Which biaxial strain in the (0001) plane gives In4Se3S (P3m1) a band gap of 0.17 eV, to a tolerance of 0.03 eV? Runs with PBE+D3(BJ) in VASP 6.6.1 settle the question. Only the settings -2.4, -1.2, 0 and +1.2 % may be used for the runs.

The initial run is made at 0 % and gives 0.37 eV.

This is too high, and a single run cannot show which way to move, so a second run is made at −1.2 %. It gives 0.58 eV.

From the last two runs, a linear estimate puts the target at about +1.1 %. At +1.2 %, the nearest setting to this, the result is 0.17 eV.

That result lies within the tolerance, and the search is complete.